At which strain along [110] under uniaxial stress does the volume per atom of PbS (rock salt) reach 25.79 Å³, within 0.01 Å³? Calculations with PBEsol in VASP 6.6.1 answer the question. Calculations are available only at 0, +1, +2 and +3 %.

At 0 %, the first calculation gives 25.70 Å³. The value found up to this point is too low. Stretching a crystal usually gives it more volume, so the search moves to +2 %, where the result is 25.87 Å³. A straight line through the last two runs reaches the target at about +1.1 %. The nearest available setting is +1 %, which gives 25.79 Å³. That is within the tolerance: +1 % gives 25.79 Å³. In all, three runs were needed.